### TiN (rock salt): choice of pressure for a target density

Question: which pressure brings the density of TiN (rock salt) to 5.45 g/cm³, within 0.01 g/cm³? Method: PET-OMat-S in UPET. No setting other than 0, 3, 6, 9 and 12 GPa is open for a run.

First run: 5.34 g/cm³ at 0 GPa. So far the result is too low. Since pressure raises the density, the search moves to 6 GPa. The value there is 5.45 g/cm³. That is within the allowed distance from 5.45 g/cm³. The search is complete.